The density of crystals of space group Cmce and a search for a target value

The task: among 8 crystals of space group Cmce, find one whose density is 2.4 g/cm³, within 0.3 g/cm³. We run r2SCAN in VASP for one crystal at a time.

Each candidate comes with a known mean atomic mass, listed here:

| candidate | mean atomic mass (u) |
|---|---|
| Cr | 52 |
| Pb | 207 |
| Sr | 88 |
| Ba | 137 |
| Ru | 101 |
| K | 39 |
| Cl | 35 |
| Sn | 119 |

To choose, we use what earlier results show for crystals of space group Cmce. Those with a higher mean atomic mass mostly have a higher density as well.

1. First candidate: Pb. Its density is 9.5 g/cm³.
2. That is too high. So next we pick a crystal with a lower mean atomic mass: Sr, at 88 u. It gives 2.5 g/cm³.

So the search ends here, after two runs. This is the crystal we wanted.